For Ta4MoS8 (P-3m1), the strain along [0001] under uniaxial stress giving a density of 7.833 g/cm³, within 0.008 g/cm³, was sought. The runs used PBE+D3(BJ) in VASP 6.6.1. Runs were available for 0, +0.75, +1.5 and +2.25 %, and only for these.

Starting at +1.5 %, the calculation returned 7.884 g/cm³. +2.25 % was run next and gave 7.830 g/cm³. It lay on the side indicated by physics, since stretching a crystal usually lowers its density and the value so far had been too high.

This lay close enough to 7.833 g/cm³, and the search was ended after two runs. By interpolating between the runs, the setting for exactly 7.833 g/cm³ was estimated at about +2.208 %.